Our target is an effective electron mass of 1.570 mₑ for MnCO3 (R-3c), within 0.010 mₑ. We vary the strain along [0001] under uniaxial stress and calculate each setting with LDA in SIESTA. We relax the crystal structures with r2SCAN before these calculations. We restrict the search to -2, -1, 0 and +1 %, since the setup allows runs at these settings only.

At 0 %, the first calculation yields 1.596 mₑ. We are above the target, but one result cannot show the direction. A second run at -1 % gives 1.536 mₑ. Neither -1 % nor 0 % reaches the tolerance, although 1.570 mₑ lies between their results. The search therefore stops with 0 % as the nearest setting, giving 1.596 mₑ, and estimates by a straight line that the target falls at about -0.4 %.